A value of the pressure is looked for at which the volume per atom of Ti (P6/mmm) lies within 0.07 Å³ of 16.05 Å³. The calculations are done in UPET 0.3.1 with PET-OMAD-S. The choice of settings is limited, since a run can be set up only at 0, 3, 6 and 12 GPa.

At 12 GPa, the first run gives 14.97 Å³. The result obtained so far is too low. This can be corrected by using the fact that pressure lowers the volume per atom. On that basis 3 GPa is chosen, giving 16.02 Å³. The target is therefore met within the tolerance, and the search ends here after two runs.